Which of 9 crystals that contain niobium has a minimum direct gap of 2.60 eV, within 0.08 eV? The minimum direct gap is calculated for one candidate at a time with LDA in SIESTA.

The mean nearest-neighbour distance of each candidate is known from earlier calculations and is listed below.

| candidate | mean nearest-neighbour distance (Å) |
|---|---|
| NbInO4 (P2/c) | 1.950 |
| AgNbO3 (P4mm) | 2.074 |
| NbRuSb (half-Heusler) | 2.647 |
| NbInO4 (C2/m) | 1.938 |
| NaNbO3 (R3c) | 1.994 |
| YNbO4 (P2_1/c) | 1.996 |
| LiNbO2 (P6_3/mmc) | 2.091 |
| KBaZrNbO6 (F-43m) | 2.170 |
| NbN (I4_1md) | 2.198 |

For crystals that contain niobium, earlier calculations indicate that the minimum direct gap is mostly smaller where the mean nearest-neighbour distance is larger. The selection of candidates follows this trend. The first calculation, for LiNbO2, yields 1.65 eV. The value lies below the target, so NbInO4 (C2/m), whose mean nearest-neighbour distance of 1.938 Å is smaller, is calculated next, giving 3.70 eV. Drawing a straight line through the two latest results gives a mean nearest-neighbour distance of roughly 2.020 Å. YNbO4, with 1.996 Å, is nearest among those remaining and returns 2.09 eV. From the last two results, a linear estimate suggests a mean nearest-neighbour distance of about 1.978 Å. The remaining candidate nearest to this is NaNbO3 (1.994 Å), giving 2.58 eV. That result is within the tolerance, and this crystal is therefore the one sought.